Search for the biaxial strain in the (010) plane that brings the volume per atom of BN (Fmm2) to 8.99 Å³, within 0.04 Å³, using GFN1-xTB calculations in tblite 0.8.0. Possible settings for the runs: -2.4, -1.2, 0, +1.2 and +2.4 % only.

At 0 % the result is 9.29 Å³. As the value is too high and stretching a crystal usually gives it more volume, the search moves to −1.2 %. This gives 9.08 Å³.

Moving on in the same direction to −2.4 %, since the last step fell short, gives 8.88 Å³. Search ended without a match. The target (8.99 Å³) falls between the results for −2.4 % and −1.2 %, which are adjacent settings, yet both are outside tolerance. −1.2 % comes nearest with 9.08 Å³. Linear interpolation puts the target at roughly −1.7 %.